# Finding the pressure that gives Sn2Pb3O7 (I4/mmm) its wanted lattice parameter c

The task: find the pressure that gives Sn2Pb3O7 (I4/mmm) a lattice parameter c of 20.639 Å, within 0.030 Å. We use SevenNet-l3i5 in SevenNet. The available runs use 0, 5, 10 and 15 GPa, and nothing lies in between.

We start at 0 GPa and obtain 21.070 Å. At this point the value is too high. The next run uses 5 GPa, because pressure usually shortens the lattice parameters, and it gives 20.849 Å. Drawing a straight line through the last two results, we expect the target at about 9.8 GPa. The closest setting we can use is 10 GPa, which yields 20.654 Å. The search ends here, since the result matches 20.639 Å within the tolerance.